The aim is to find the biaxial strain in the (100) plane that gives AlWO4 (C2/m) a band gap of 2.32 eV, within 0.01 eV. This is worked out with a series of calculations using HSE06 in VASP. Results can be obtained for 0, +1, +2 and +3 % and nothing in between.

We start at 0 % and get 2.36 eV.
The opening run sat at one end of the range of settings, and its value was too high. With only one direction left to explore, we move to +2 %, which produces 2.27 eV.
The last two runs, joined by a straight line, reach the target at roughly +0.9 %. So the next run is at +1 %, the nearest setting available, giving 2.32 eV.
With this result inside the tolerance, the search is complete after three runs.